The task is to find the biaxial strain in the (11-20) plane at which LiHF2 (R-3m) has a band gap of 7.757 eV, within 0.030 eV. For this, calculations are made with PBEsol in Quantum ESPRESSO 7.5. It should be kept in mind that runs are possible at 0, +1.5, +3 and +4.5 % and at no other settings.

The search is started at +3 %, where 7.834 eV is obtained.

The result is too high, but with only one run it is not known which way the setting should be changed. A second run is therefore made at +4.5 %, and 7.694 eV is obtained.

The search ends here without success. Between +3 % and +4.5 % there is no further setting, and the target of 7.757 eV is passed somewhere between their results, yet both lie outside the tolerance. +4.5 % gives the nearest value, 7.694 eV. Interpolating linearly, about +3.8 % would be needed.